This section records a search among 11 crystals of space group P-3m1 that contain carbon for one with a minimum optical phonon frequency of 51.6 cm⁻¹, with a tolerance of 3.0 cm⁻¹. Candidates are calculated one after another with PBE using VASP 6.6.1.

The following table lists the bulk modulus of the candidates, drawn from calculations carried out earlier.

\begin{tabular}{lr}
\hline
candidate & bulk modulus (GPa) \\
\hline
Ta2NbC3 & 316.3 \\
Ta2VC3 & 308.2 \\
Ti3CN2 & 266.7 \\
TaNbC & 240.3 \\
Rb2PdC2 & 30.9 \\
Nb4CS2N & 191.5 \\
K2PtC2 & 39.2 \\
Hf2TiC3 & 239.8 \\
Hf3CN2 & 252.3 \\
Rb2PtC2 & 36.2 \\
HfTa2C3 & 294.2 \\
\hline
\end{tabular}

Earlier results for crystals of space group P-3m1 that contain carbon show that those with a higher bulk modulus mostly have a higher minimum optical phonon frequency. This trend, which holds for crystals of space group P-3m1 that contain carbon, guides the choice of candidates.

The search starts with Ti3CN2, which gives 168.4 cm⁻¹. The value is too high. A crystal with a lower bulk modulus is taken next, Rb2PdC2 (30.9 GPa), and gives 36.1 cm⁻¹. On a straight line through the two latest results, the target corresponds to a bulk modulus of about 58.5 GPa. Among the remaining candidates K2PtC2 is nearest, with 39.2 GPa. Its value is 51.7 cm⁻¹. The crystal sought has therefore been found, after three runs.